# The volume per atom of SrTiO3 (cubic perovskite) as a function of pressure

The question is this. At which pressure does the volume per atom of SrTiO3 (cubic perovskite) reach 11.685 Å³, within 0.020 Å³? We answer it with calculations using PBEsol in Quantum ESPRESSO. Only a fixed set of settings can be run: 0, 2, 4 and 6 GPa.

At 4 GPa, the starting point, the value comes out as 11.559 Å³.

Here the result is too low. Since pressure lowers the volume per atom, we can tell where to look rather than guess. The next run uses 0 GPa, and it yields 11.800 Å³.

A linear estimate from the last two runs puts the target at about 1.9 GPa. The closest setting we can use is 2 GPa, and it gives 11.676 Å³.

The result lies within the tolerance, so no further runs are needed.